# Exercise: the lattice parameter c of C4S3N5 (P-1) as a function of the pressure

Problem: at which pressure does the lattice parameter c of C4S3N5 (P-1) reach 9.69 Å, within 0.02 Å? We answer this with r2SCAN+D3(BJ) calculations in the unnamed code. Calculations are available only at the following settings: 0, 1, 2 and 4 GPa.

At 0 GPa, the first result is 9.91 Å. So far the result is too high. We know that pressure usually shortens the lattice parameters. Following that, the next run uses 1 GPa and yields 9.74 Å. The direction was right, the distance too short. Going on to 2 GPa yields 9.62 Å. Here the search ends without success. The results for 1 GPa and 2 GPa, two neighbouring settings, bracket the target of 9.69 Å, and neither is close enough. We report 1 GPa as the closest, with 9.74 Å. A straight line between the two would reach the target at about 1.4 GPa.